Search over pressure for Zr2HfNbO8 (P-4m2). Target density: 7.71 g/cm³ within 0.02 g/cm³. Each run is a PBEsol calculation in Quantum ESPRESSO. Calculations can be done for 0, 4, 8 and 12 GPa and for no other settings.

The search starts at 4 GPa, which gives 7.58 g/cm³.

The value so far is too low. It is known that pressure raises the density. So the next setting is 8 GPa. It gives 7.72 g/cm³. This is close enough. The search is complete after two runs.